Which of 12 films with (001) faces has an ionisation energy of 5.7 eV, within 0.1 eV? The candidates were calculated one at a time with PBEsol in VASP to answer this. The following table gathers the mean nearest-neighbour distance of the candidates, taken from earlier calculations.

| candidate | crystal structure | film | mean nearest-neighbour distance (Å) |
|---|---|---|---|
| ZrHfO4(001) | P2_1 | 10.5 Å | 2.020 |
| ScTaO4(001) | P2/c | 10.2 Å | 1.929 |
| Na3PS4(001) | – | 14 Å, S at the surface | 2.342 |
| ZnSi2SnO6(001) | C2/c | 10.2 Å | 1.697 |
| RuSe2(001) | Pa-3 | 12.0 Å | 2.405 |
| MoPbO4(001) | I4_1/a | 6.0 Å | 1.892 |
| TiO2(001) | P4_2/mnm | 7.4 Å | 1.866 |
| Li3Ag2F5(001) | – | 10 Å, Ag at the surface | 2.081 |
| Ba2ZnO3(001) | C2/c | 12.4 Å | 2.157 |
| Pb3Te2Se(001) | Immm | 20.1 Å | 3.073 |
| NaIO4(001) | I4_1/a | 8.8 Å | 1.902 |
| MgSnS2(001) | – | 10 Å, Sn at the surface | 2.579 |

Earlier results for films with (001) faces show that those with a larger mean nearest-neighbour distance mostly have a lower ionisation energy, and this guided the choice of candidates.

The search begins with Li3Ag2F5(001), which gives an ionisation energy of 4.8 eV. Since the result lies below the target, the next candidate has a smaller mean nearest-neighbour distance. It is TiO2(001), at 1.866 Å, and it gives 5.7 eV. This is the crystal that was sought, and the search ends here.